Tuning the in-plane stress of SrO (rock salt) by biaxial strain in the (111) plane

We want to find the biaxial strain in the (111) plane at which the in-plane stress of SrO (rock salt) reaches 0.908 GPa, within 0.200 GPa. To answer this, we run calculations with PBEsol in VASP. For this question, the available settings are -1, -0.5, +0.5 and +1 %, and we cannot compute any values in between.

We begin with a run at -0.5 %, which gives -0.928 GPa. The current value is too low, and more stretching needs more tensile stress. The next setting is therefore +0.5 %. It returns 0.919 GPa. With 0.919 GPa at +0.5 %, the search reaches its target. It needs two runs. An interpolation between the runs gives about +0.494 % as the setting for exactly 0.908 GPa.